Matching a wanted bulk modulus within a set of crystals that contain selenium

Which of 12 crystals that contain selenium has a bulk modulus of 82 GPa, within 2 GPa? We calculate the bulk modulus one candidate at a time with PET-MAD-S 1.6 in UPET 0.3.1.

For each candidate, the mean nearest-neighbour distance from earlier calculations is listed here.

```
candidate	structure	mean nearest-neighbour distance (Å)
SrSnSe2	Imma	3.064
CdHgSeS	P3m1	2.595
MgZnSnSe4	I-4	2.492
In2Ag2SeS3	C2	2.509
Al2GaInSe6	P-3m1	2.528
MgCuSe2	P3m1	2.439
Y4P2Se3	P-43m	2.747
CuSe	zinc blende	2.352
MgZnHg6Se2S6	Cm	2.487
Ti3SeS2	Cm	2.480
ZnHg3Se2S2	Pm	2.484
MgZn5Se3S3	P3m1	2.376
```

For crystals that contain selenium, earlier results show that the bulk modulus is mostly lower where the mean nearest-neighbour distance is larger. We let this guide the search.

First up is CdHgSeS, which gives 52 GPa.

The result is below the target, which points to a crystal with a smaller mean nearest-neighbour distance. For CuSe, with a mean nearest-neighbour distance of 2.352 Å, the value obtained is 81 GPa.

The result is close enough to 82 GPa, so we have found the crystal we were after.